We want the biaxial strain in the (0001) plane at which Ni6Si2B (P-62m) has a strain normal to the plane of 1.7 %, to within 0.2 %. The runs use SevenNet-0 in SevenNet. The available settings are -1, -0.5, +0.5 and +1 %. There are no runs at any other setting.

The first calculation, at -0.5 %, yields 0.9 %. We know that a crystal that is stretched in a plane usually gets thinner across it. With the current value too low, that points to -1 %, and the run there gives 1.8 %. That is close enough to 1.7 %, within the tolerance, so the search ends after two runs.